Among 10 films with (010) faces that contain selenium, a crystal with an electron affinity of 3.502 eV, to within 0.030 eV, was sought. Candidates were calculated one after another with HSE06, using VASP. The calculations used structures that had previously been relaxed with PBEsol. The table below gives the band gap of every candidate, as known from previous calculations.

```
candidate          crystal structure                     film  band gap (eV)
ZnCd3Se3S(010)                    Cm                   10.4 Å            2.6
AlAgSeS(010)                      Cc                    4.1 Å            3.6
Pb3TeSe2(010)                 P2_1/m                    8.8 Å            1.5
Hg2TeSe(010)                  Pmc2_1                    7.7 Å            1.1
GeSnTeSe(010)                    R3m                    8.4 Å            1.0
Zn3Hg2SeS4(010)                 Imm2                    5.9 Å            2.0
Sb4Te3Se3(010)                  C2/m                    4.2 Å            2.1
Tl2BiSbSe4(010)                 C2/m                   10.5 Å            0.2
Sc2Ge2Te3Se2(010)                 Cm                    8.5 Å            1.6
Ru2Te3Se(010)                      –  13 Å, Se at the surface            0.8
```

Earlier results for films with (010) faces that contain selenium showed that those with a larger band gap mostly had a smaller electron affinity, and this guided the choice of candidates.

The first candidate was Tl2BiSbSe4(010), whose electron affinity came out as 4.312 eV. As the value exceeded the target, the next candidate was Sb4Te3Se3(010), whose band gap was larger at 2.1 eV. The result was 3.500 eV. The crystal was therefore the one sought, and the search concluded.